Finding the right strain along [0001] under uniaxial stress for a chosen mean nearest-neighbour distance in B3Sb2N5 (R3m)

For B3Sb2N5 (R3m), the aim is a mean nearest-neighbour distance of 1.715 Å, within 0.001 Å. The question is what strain along [0001] under uniaxial stress gets there, and PBEsol calculations in VASP 6.6.1 answer it. The calculations can only be run at a fixed set of settings: -2, -1, 0, +1 and +2 %.

The search opens at 0 %, with a result of 1.723 Å.

It is well established that stretching a crystal usually moves its atoms apart. Given that the current value is too high, -2 % is the natural next choice, and it yields 1.715 Å. That is within the tolerance, so the search ends after two runs.